The question was which of 11 crystals that contain zinc had a formation energy of −2.4493 eV/atom, within 0.0900 eV/atom. The formation energy was calculated for one candidate at a time with SevenNet-l3i5+D3(BJ) in SevenNet 0.13.0.

Earlier calculations had provided the volume per atom for every candidate. These values are given in the following table.

<table>
<tr><th>candidate</th><th>structure</th><th>volume per atom (Å³)</th></tr>
<tr><td>Zn3PbTe4</td><td>P-43m</td><td>32.075</td></tr>
<tr><td>Zn2PI</td><td>R3m</td><td>24.707</td></tr>
<tr><td>MgZn4O5</td><td>R3m</td><td>12.090</td></tr>
<tr><td>ZnHgSe2</td><td>R3m</td><td>26.041</td></tr>
<tr><td>MgZnF4</td><td>I4_1md</td><td>11.526</td></tr>
<tr><td>Na2HfZnO4</td><td>C2/m</td><td>11.556</td></tr>
<tr><td>Mg2ZnO3</td><td>P2_1/m</td><td>9.531</td></tr>
<tr><td>Mg3Ti2ZnSi2O12</td><td>P1</td><td>10.955</td></tr>
<tr><td>MgZnAlGa3O8</td><td>R3m</td><td>10.331</td></tr>
<tr><td>MgZn3S4</td><td>Pmc2_1</td><td>20.192</td></tr>
<tr><td>Mg3ZnO4</td><td>C2/m</td><td>9.488</td></tr>
</table>

Among crystals that contain zinc, earlier results had shown that a larger volume per atom was mostly accompanied by a higher formation energy. I used this to choose the next candidate.

The search began with MgZn3S4, which gave −1.0247 eV/atom.

To bring the value down, the search moved to a smaller volume per atom: Mg3ZnO4, with 9.488 Å³, gave −2.4736 eV/atom.

The search therefore ended with this crystal, which came within the tolerance of the target.